Which of 13 crystals of space group R3 has an effective hole mass of 0.39 mₑ, within 0.08 mₑ? The effective hole mass is calculated with r2SCAN in VASP, one candidate at a time. Earlier calculations give the band gap of all candidates. They are collected in the following table.

| candidate | band gap (eV) |
|---|---|
| NaTi2BiO6 | 3.0 |
| Li2WSnO6 | 3.3 |
| GaIn3S6 | 0.9 |
| Zn3SeS2 | 2.4 |
| ZrSi5Ge2C4 | 0.8 |
| Zn2Ge2N3Cl3 | 1.7 |
| Ga7As6P | 1.1 |
| LaLuYScO6 | 4.4 |
| TaNbAg2O6 | 2.3 |
| AlGa3S6 | 1.6 |
| RbKSn8P6O24 | 4.1 |
| ScAl2BiO6 | 3.5 |
| Li7TaO6 | 5.0 |

The selection was guided by earlier results for crystals of space group R3, according to which those with a larger band gap mostly have a larger effective hole mass. Zn2Ge2N3Cl3 is calculated first: 1.37 mₑ. Too high. Next is ZrSi5Ge2C4, whose band gap is smaller (0.8 eV). Result: 0.41 mₑ. The crystal sought is therefore this one. No further candidates were examined.